Finding the share of N replaced by C that gives ZrHfN2 (P-6m2) a chosen lattice parameter a

At which share of N replaced by C does the lattice parameter a of ZrHfN2 (P-6m2) reach 3.145 Å, within 0.001 Å? Calculations with PBEsol in the unnamed code answer this. Runs are possible at 0, 5.56, 12.5 and 25 %, and not at any setting in between.

A first run is made at 5.56 %. It gives 3.149 Å.

With the result too high and only one point so far, a second run at 25 % is needed. It yields 3.168 Å.

Drawing a straight line through the two latest points puts the target at roughly 1.5 %. At 0 %, the nearest available setting, the result is 3.145 Å.

The result lies within the tolerance, and the search stops here.

The table below lists every run described above, in the order in which it was made.

| share replaced (%) | a (Å) |
|---|---|
| 5.56 | 3.149 |
| 25 | 3.168 |
| 0 | 3.145 |